What biaxial strain in the (11-20) plane gives SrRu2O6 (P-31m) the density we want?

We want the biaxial strain in the (11-20) plane at which SrRu2O6 (P-31m) has a density of 5.258 g/cm³, to within 0.006 g/cm³, and we find it with r2SCAN calculations in VASP. The possible settings are -0.75, 0, +0.75 and +1.5 %. Runs at other values are not an option.

The search opens at 0 %, with a result of 5.212 g/cm³. The value so far is too low. Since stretching a crystal usually lowers its density, the next setting to try is −0.75 %, which gives 5.255 g/cm³. With this result inside the tolerance, the search is complete after two runs.